The question is at which pressure the Fermi velocity of Rh (fcc) reaches 6.501 ×10⁵ m/s, within 0.030 ×10⁵ m/s. I answered it with WC calculations in FLEUR MaX-R8.1. The crystal structures were relaxed with PBEsol beforehand, and these calculations use those geometries. The set of possible settings is fixed: 0, 5, 10, 15 and 20 GPa.

Starting at 0 GPa, the result is 6.207 ×10⁵ m/s. The opening run was at the limit of the settings and gave too low a value. All other settings are therefore on the same side, and 10 GPa came next. It returned 6.480 ×10⁵ m/s. This is close enough to 6.501 ×10⁵ m/s, and the search ends after two runs.